**Finding the biaxial strain in the (100) plane that gives MgZnCl4 (C2/m) a chosen mean nearest-neighbour distance**

This search asks which biaxial strain in the (100) plane gives MgZnCl4 (C2/m) a mean nearest-neighbour distance of 2.481 Å, with a tolerance of 0.001 Å. The answer comes from a series of calculations with MACE-MPA-0+D3(BJ) in MACE 0.3.16. Only -1.6, -0.8, 0, +0.8 and +1.6 % are available as settings for the runs, and any answer must be chosen from among them.

At +0.8 %, the starting point of the search, the result is 2.488 Å.

Since the result so far is too high and since stretching a crystal usually moves its atoms apart, the sensible next step is 0 %. Running it gives 2.481 Å.

The result lies within the tolerance, which means the search is finished. Reaching 2.481 Å took two runs.